We want to know at which pressure the band gap of ZnS (zinc blende) comes to 2.840 eV, give or take 0.020 eV. The calculations were done with r2SCAN+D3(BJ) in GPAW 26.7.0. Keep in mind that we can run it at 0, 1.5, 3, 4.5 and 6 GPa, and at no other setting.

The first setting tried was 0 GPa, and it gave 2.810 eV.
The first run was at one end of the available settings, and its result came out too low. That leaves only the settings on one side, so the next run used 1.5 GPa, which gives 2.893 eV.
The search ends without a setting that meets the tolerance. The target of 2.840 eV falls between the results for 0 GPa and 1.5 GPa, which are neighbours among the available settings, yet neither is close enough. The nearer one is 0 GPa, with 2.810 eV, and a straight line between the two results reaches the target at about 0.5 GPa.